# Dependence of the lattice parameter a of GaHgSe2 (I4/mcm) on the pressure

The question here is which pressure gives GaHgSe2 (I4/mcm) a lattice parameter a of 7.6390 Å, within 0.0300 Å. It is answered by a series of r2SCAN calculations in VASP 6.6.1. Calculations are available only at the settings 0, 2, 4, 6 and 8 GPa.

The search begins at 0 GPa, where the result is 8.0458 Å. The value so far is too high. Since pressure usually shortens the lattice parameters, the next run used 2 GPa, which gave 7.8257 Å. A linear estimate from the last two results places the target near 3.7 GPa. The closest setting that can be used is 4 GPa, and it yields 7.6591 Å. The result falls within the tolerance, which ends the search after three runs.